At what strain along [0001] under uniaxial stress does Ge3N4 (P6_3/m) reach a density of 5.314 g/cm³, to within 0.006 g/cm³? Calculations with PET-MAD-S 1.6 in UPET 0.3.1 answer this. Any answer must be taken from the settings that can actually be run, which are -2, -1, 0, +1 and +2 %.

At 0 %, the first value obtained is 5.278 g/cm³. The value so far is too low. Since stretching a crystal usually lowers its density, the next run moves to -2 %, which gives 5.341 g/cm³. The linear estimate based on the last two results is about -1.1 %, so the next run is at -1 %, the nearest available setting. It gives 5.310 g/cm³. This meets the target of 5.314 g/cm³ within the tolerance, so no further runs are needed.